A crystal with a density of 9.272 g/cm³, within 0.200 g/cm³, is sought among 10 crystals that contain palladium. One candidate at a time is calculated with PBEsol in GPAW. The table gives the known mean atomic mass for every candidate.

\begin{tabular}{lrr}
\hline
candidate & structure & mean atomic mass (u) \\
\hline
CaPd2Ge2 & I4/mmm & 79.6 \\
CaPd2Si2 & I4/mmm & 61.8 \\
PdSn & R-3m & 112.6 \\
CuAgPdSn & F-43m & 99.1 \\
Co3Pd2PtO6 & C2/m & 56.7 \\
Co3Pd & P-6m2 & 70.8 \\
In3Pd2 & P-3m1 & 111.5 \\
PdSi & I4/mcm & 67.3 \\
PdPt2RuSi4 & Pm & 88.7 \\
Pd3PtSi2Ge2 & Cmc2\_1 & 89.5 \\
\hline
\end{tabular}

The choice of candidates is guided by earlier results for crystals that contain palladium. In these, the density is mostly higher when the mean atomic mass is higher.

1. Candidate 1 is PdSi. Its density is 5.779 g/cm³.
2. This result is too low, so the next candidate should have a higher mean atomic mass. It is In3Pd2, with a mean atomic mass of 111.5 u, and gives 9.466 g/cm³.

This crystal is the one that was sought. Its value matches the target of 9.272 g/cm³ within the tolerance.